# The pressure required for a given basal-plane Drude plasma energy of Ru (hcp)

The aim is to establish the pressure for which the basal-plane Drude plasma energy of Ru (hcp) lies within 0.02 eV of 8.78 eV. To this end, runs at several settings were made with PBEsol in VASP 6.6.1. Calculations can be performed only at the following settings: 0, 4, 8, 12 and 16 GPa.

The first run, at 16 GPa, gives 8.92 eV. A value that is too high at the extreme setting used first confines the search to one side. Accordingly, the next run is made at 12 GPa and gives 8.83 eV. Drawing a straight line through the two most recent results, one expects the target at roughly 9.8 GPa. At 8 GPa, the nearest setting to this, the value is 8.74 eV. Between the adjacent settings 8 GPa and 12 GPa the result passes the target of 8.78 eV, yet neither falls within the tolerance. Interpolating linearly gives about 9.8 GPa as the point where the target would be reached. Of the two, 8 GPa comes closest, at 8.74 eV.